For HfTiC2 (R-3m) we search for the biaxial strain in the (0001) plane that gives a density of 9.28 g/cm³ within 0.02 g/cm³. Each run is an r2SCAN calculation in VASP 6.6.1. Runs are possible only at -2.25, -1.5, -0.75 and 0 %.

A first calculation at -1.5 % yields 9.38 g/cm³. The current result is too high. It helps to recall that stretching a crystal usually lowers its density. Following that, we moved to -0.75 %, with a result of 9.27 g/cm³.

That is close enough to 9.28 g/cm³ to count, so the search ends after two runs. The setting that would give exactly 9.28 g/cm³ lies, by interpolation, near -0.818 %.